Determination of the pressure at which Ge5SnN8 (R-3m) attains a prescribed minimum direct gap

For Ge5SnN8 (R-3m), the pressure is sought at which the minimum direct gap amounts to 1.812 eV, with a tolerance of 0.010 eV. Calculations with LDA in VASP 6.6.1 serve to find it. The settings open to calculation are restricted to 0, 2, 4 and 8 GPa.

The first run, at 0 GPa, gives 1.534 eV. The first run was made at the outermost setting available, and the value it gave lies below the target. Only settings on one side therefore remain, and the next run is made at 2 GPa, which gives 1.611 eV. From a straight line through the two most recent results, the target is expected at about 7.2 GPa. At 8 GPa, the closest setting available, 1.813 eV is obtained. This value lies within the tolerance of the target, so the search is concluded after three runs.